# Searching among crystals that contain indium for a target maximum zone-centre phonon frequency without LO shift

Out of 10 crystals that contain indium, we wanted the one whose maximum zone-centre phonon frequency without LO shift is 100.7 cm⁻¹, give or take 20.0 cm⁻¹. Each candidate was calculated in turn with PBEsol, using the unnamed code. Earlier calculations give the mean nearest-neighbour distance for every candidate, listed here:

| candidate | mean nearest-neighbour distance (Å) |
|---|---|
| AlInAu2O4 (R-3m) | 2.042 |
| GaInCdTe4 (I-4) | 2.687 |
| Al2In4As3P3 (Cm) | 2.492 |
| InAgSe2 (I-42d) | 2.607 |
| GaInHgTe4 (I-4) | 2.694 |
| GaIn3 (Cmmm) | 3.047 |
| InTlTe (Pnma) | 3.219 |
| InCuTe2 (I-42d) | 2.618 |
| LaSc3InN5 (Imm2) | 2.230 |
| Ga3In4As7 (R3m) | 2.524 |

A helpful pattern from earlier work on crystals that contain indium is that those with a larger mean nearest-neighbour distance mostly have a lower maximum zone-centre phonon frequency without LO shift. We can use that to decide which candidate to try.

Starting with InCuTe2, the calculated maximum zone-centre phonon frequency without LO shift is 180.1 cm⁻¹. Too high, so the next choice is a crystal whose mean nearest-neighbour distance is larger. That is GaInHgTe4, at 2.694 Å, and it comes out at 210.6 cm⁻¹. The rule of thumb did not hold for GaInHgTe4, whose value moved away from the target. The mean nearest-neighbour distance is only part of the picture, and the search goes on. To bring the value down, we move to GaIn3, which has a larger mean nearest-neighbour distance (3.047 Å). Its result is 126.7 cm⁻¹. A straight line through the last two results puts the target at a mean nearest-neighbour distance of about 3.156 Å. Of the crystals left, InTlTe comes nearest (3.219 Å), and it gives 96.3 cm⁻¹. This crystal is the answer, since its result is within the tolerance of the target.